Among 11 crystals that contain gallium, we search for one with a minimum direct gap of 1.905 eV within 0.100 eV, calculating each candidate separately with r2SCANh in the unnamed plane-wave code. Structural relaxation was not part of these runs: it had been done before with r2SCAN. We start from the mean atomic mass, which is known for all candidates:

```
candidate           mean atomic mass (u)
Ga5InN6 (P3m1)                        46
GaAs (zinc blende)                    72
ScGa5N6 (P3m1)                        40
Sc3Ga2InN6 (P3m1)                     39
GaAs (Pa-3)                           72
Ga5InSb6 (P3m1)                       99
Ga5InP6 (P3m1)                        54
YGa4N5 (C2/m)                         44
GaCuO2 (R-3m)                         41
Ga5InAs6 (P3m1)                       76
Al5GaAs3P3 (P3m1)                     44
```

Earlier results for crystals that contain gallium show that those with a higher mean atomic mass mostly have a smaller minimum direct gap. This guides the choice of the next candidate. The first candidate is Al5GaAs3P3, whose minimum direct gap comes out as 2.516 eV. To bring the value down, Ga5InP6 is calculated (mean atomic mass 54 u, higher): 1.786 eV. The last two results, joined by a straight line, point to a mean atomic mass of about 52 u. Nearest among those left is Ga5InN6 (46 u), which yields 1.868 eV. Here we have found the crystal in question, and no further run is needed.